The question is which of 12 crystals that contain silver reaches an elastic constant C12 of 58.6 GPa to within 5.0 GPa. Candidates are calculated one after another with PET-OMAD-S in UPET.

The table below lists the formation energy of each candidate, taken from earlier calculations.

| candidate | structure | formation energy (eV/atom) |
|---|---|---|
| Ta2Al5Ag | P4/mmm | -0.13 |
| CuAg3Au2Sn6 | R-3 | -0.08 |
| Li3AgH8N4 | I-4 | -0.41 |
| Ag3Au | Fm-3m | 0.00 |
| GaAgPtRu | F-43m | 0.00 |
| AgAuI2 | P3m1 | -0.14 |
| Li2AgSn | F-43m | -0.40 |
| ZnAgSb | half-Heusler | 0.09 |
| BaTiAg2Sb4 | P4mm | -0.34 |
| Ag2HgI4 | P-42m | -0.37 |
| HfAgSi2 | P4/nmm | -0.39 |
| Li2AgAuSn2 | P-6m2 | -0.36 |

Earlier work on crystals that contain silver shows that a higher formation energy is mostly found together with a higher elastic constant C12, and this is used to direct the search.

The calculation of GaAgPtRu, as first candidate, yields 180.3 GPa. Too high. Moving to a lower formation energy, the search takes Li3AgH8N4, whose formation energy is -0.41 eV/atom, and obtains 16.6 GPa. Estimate (straight line through the last two results): formation energy about -0.30 eV/atom. Nearest remaining: BaTiAg2Sb4 (-0.34 eV/atom). Result: 56.4 GPa. The crystal sought has thus been found, and the search is complete.